We have 10 crystals that contain zinc and want one whose transverse speed of sound is 3.218 km/s, give or take 0.080 km/s. The transverse speed of sound is calculated with SevenNet at the SevenNet-l3i5 level, one crystal at a time. The table below lists the volume per atom of each candidate, taken from earlier calculations.

| candidate | volume per atom (Å³) |
|---|---|
| MgZnGeSnO6 (R3) | 11.074 |
| ZnAl4SnO8 (C2/m) | 10.889 |
| ZnSiO3 (R3c) | 8.728 |
| Sc2ZnAl (P4/mmm) | 18.908 |
| Mg3ZnGe4O12 (C2) | 11.378 |
| ZrZnO3 (R3c) | 12.188 |
| SrZnPt (Ima2) | 22.632 |
| ZnHgO2 (P3m1) | 15.186 |
| Zn3TeO6 (R3) | 11.252 |
| Zn3CuO4 (Pm-3m) | 10.009 |

For crystals that contain zinc, earlier results suggest that the transverse speed of sound is mostly lower where the volume per atom is larger. This is our guide in choosing the next candidate.

We start with Sc2ZnAl, whose transverse speed of sound comes out as 2.495 km/s.

We are below the target, so we go to ZnHgO2, whose volume per atom is smaller at 15.186 Å³. This gives 1.655 km/s.

The result for ZnHgO2 has moved away from the target, against the rule of thumb, so volume per atom is not all that counts. We carry on with the search. We are below the target, so we go to ZnSiO3, whose volume per atom is smaller at 8.728 Å³. This gives 4.795 km/s.

Fitting a straight line to the last two results, we expect the target near a volume per atom of 11.971 Å³. We try ZrZnO3, the nearest remaining candidate at 12.188 Å³, and get 3.236 km/s.

The result is near enough to 3.218 km/s, and this crystal is the one we wanted.